This search finds the pressure for which the minimum direct gap of PbSe (rock salt) equals 0.63 eV within 0.01 eV. Calculations: G0W0@PBE, VASP. The structures were relaxed beforehand with r2SCAN. We can only run the calculations at 0, 1, 2 and 4 GPa.

Starting at 0 GPa yields 0.73 eV. After a first run at the end of the range that came out too high, only one direction is left. 2 GPa gives 0.61 eV. Between 0 GPa and 2 GPa the value crosses the target. The next run, at 1 GPa, gives 0.67 eV. The search ends without a match. The target of 0.63 eV falls between the results for 1 GPa and 2 GPa, but both miss the tolerance. 2 GPa comes closest, at 0.61 eV. Linear interpolation gives about 1.7 GPa for the target.